Working out the strain along [010] under uniaxial stress needed for a given uniaxial stress in Zr6HfTiN8 (P2/m)

We used VASP with PBEsol to work out which strain along [010] under uniaxial stress gave Zr6HfTiN8 (P2/m) a uniaxial stress of 7.227 GPa, allowing 1.000 GPa either way. Only the settings -3, -1.5, +1.5 and +3 % are admissible for the calculations.

At -3 %, the starting point, the calculation gave -12.069 GPa.

At this point the value was too low. We knew that more stretching needs more tensile stress, so we moved to -1.5 %, which gave -5.816 GPa.

From the last two runs, a linear estimate gave about +1.6 %. We could not run exactly there, so we took +1.5 % and got 5.349 GPa.

We were moving the right way without getting there yet, so we pushed on to +3 % and got 10.219 GPa.

So the search ended without a setting that hit 7.227 GPa. The results for +1.5 % and +3 % sat on either side of it, and no setting lay between those two. Neither was within the tolerance. The nearer was +1.5 %, giving 5.349 GPa. By linear interpolation the target would have been reached at about +2.1 %.